The aim is to find the pressure at which the volume per atom of CeO2 (CdI2 type) reaches 16.28 Å³, to within 0.08 Å³. Calculations with r2SCAN+rVV10 in the unnamed plane-wave code are used for this. Runs can be performed only at -1, 0, 0.3, 0.7, 1.5, 3, 5, 7.5 and 10 GPa.

The search starts at 0 GPa, which gives 16.44 Å³. With the result too high and given that pressure lowers the volume per atom, the search moves to 0.7 GPa: 16.02 Å³. Drawing a straight line through the last two results gives about 0.27 GPa, so the next run is at 0.3 GPa, the nearest setting. It gives 16.24 Å³. That meets the target of 16.28 Å³ within the tolerance, and the search stops after three runs.